In search of the right biaxial strain in the (11-20) plane: the maximum zone-centre phonon frequency without LO shift of GeSn (wurtzite)

At which biaxial strain in the (11-20) plane does the maximum zone-centre phonon frequency without LO shift of GeSn (wurtzite) reach 218.5 cm⁻¹, within 0.8 cm⁻¹? Calculations with PBE in the unnamed code are used to answer this question. Calculations are available only at the following settings: -1.2, 0, +1.2 and +2.4 %.

An initial run is made at 0 %, and it gives 225.8 cm⁻¹. Because the value is above the target and its trend is not yet known, the next run is placed at +2.4 %. It gives 215.7 cm⁻¹. Drawing a straight line through the last two points places the target near +1.7 %. The run is made at +1.2 %, the nearest possible setting, and returns 218.3 cm⁻¹. The result falls within the tolerance, which concludes the search.